**Screening of crystals of three elements for a target mean nearest-neighbour distance**

Which of 12 crystals of three elements has a mean nearest-neighbour distance of 2.5641 Å, to within 0.0400 Å, is determined by calculating one candidate after another with PBEsol in VASP. The mean atomic mass of each candidate is already known and is listed in the following table.

```
candidate  structure  mean atomic mass (u)
VSiO4         I4_1md                    24
CuAsTe2         R-3m                    98
HfTa2Si6        C222                    79
Na3PS4       P-42_1c                    29
Au2GeSe3        Imm2                   117
Y3InN4          Pmmm                    55
AlIn3S4           Cc                    62
TaRhRu2       P4/mmm                   122
Ni3Cu7Ag2      P-4m2                    70
EuPtGe3         I4mm                   113
Zr4Cr3N7        C2/m                    44
B2SbN            R3m                    39
```

Among crystals of three elements, earlier results indicate that the mean nearest-neighbour distance is mostly larger where the mean atomic mass is higher. This trend was used in selecting candidates. The search is started with AlIn3S4, which gives 2.4364 Å. With the result below the target, Ni3Cu7Ag2 is selected next for its higher mean atomic mass of 70 u. This yields 2.5252 Å. This crystal is thus the one sought, and no further candidates were calculated. In total, two runs were made.